# Density as the selection criterion among crystals of space group P-43m

Among 12 crystals of space group P-43m, one with a density of 4.2 g/cm³, within 0.2 g/cm³, was sought. Candidates were calculated one after another with SevenNet-0 in SevenNet 0.13.0. For all candidates, the mean atomic mass was known beforehand:

| candidate | mean atomic mass (u) |
|---|---|
| Y4ZnAs4O | 74 |
| Ga3BP4 | 43 |
| ScIn3N4 | 56 |
| Y4ZnP4O | 56 |
| Ga4SbAs3 | 78 |
| Y4ZnN4O | 49 |
| NaLi4Ag3S4 | 42 |
| Be4Te3O | 54 |
| V4Co3Ni5Sn4 | 72 |
| Hf4Ni4Si3Pb | 103 |
| NaLiZn3Te4 | 82 |
| Zn4S3O | 47 |

Earlier data on crystals of space group P-43m linked a higher mean atomic mass with a higher density in most cases. This relation, limited to crystals of space group P-43m, directed the search.

Candidate 1, Hf4Ni4Si3Pb, gave a density of 10.0 g/cm³. Above target, so the search moved to a lower mean atomic mass: Zn4S3O (47 u) gave 4.3 g/cm³. With this result inside the tolerance, the crystal was identified and no further candidates were examined. The search used two runs.